The question here is which of 9 films that contain gallium has a minimum direct gap of 1.102 eV, within 0.060 eV. I calculated the minimum direct gap for one candidate at a time with PBEsol in VASP 6.6.1.

The mean nearest-neighbour distance of each candidate is known from earlier calculations and is listed in the following table.

| candidate | crystal structure | film | mean nearest-neighbour distance (Å) |
|---|---|---|---|
| Al3Ga2As3P2(010) | Cm | 5.9 Å | 2.3766 |
| Ga3In2SbAs4(100) | I-4m2 | 8.4 Å | 2.5176 |
| Al4GaP5(11-20) | R3m | 3.9 Å | 2.2912 |
| GaIn2SbAs2(010) | Cm | 4.3 Å | 2.5175 |
| Ga3As2P(10-10) | – | 10 Å, P at the surface | 2.3759 |
| Al2GaSb3(11-20) | – | 9 Å, Sb at the surface | 2.6524 |
| Ga2SbAs(10-10) | – | 8 Å, As at the surface | 2.4879 |
| GaAlN2(010) | Pmc2_1 | 10.9 Å | 1.8663 |
| AlGa5P6(010) | Cm | 11.5 Å | 2.3350 |

Among films that contain gallium, a larger mean nearest-neighbour distance has mostly gone with a smaller minimum direct gap in earlier results. This guided the choice of candidates.

1. A first calculation for AlGa5P6(010) gave 1.593 eV.
2. To bring the value down, I chose Ga2SbAs(10-10), whose mean nearest-neighbour distance is larger at 2.4879 Å. Its result was 0.756 eV.
3. I estimated the required mean nearest-neighbour distance at about 2.4247 Å with a straight line through the last two points. Al3Ga2As3P2(010), at 2.3766 Å, was the closest match left and gave 0.634 eV.
4. Contrary to the rule, Al3Ga2As3P2(010) took the value further from the target, which shows that the mean nearest-neighbour distance alone does not decide. With the result too low, a smaller mean nearest-neighbour distance was called for, and Ga3As2P(10-10) (2.3759 Å) came next, giving 1.112 eV.

This crystal is the one that was sought, and the search ended after four runs.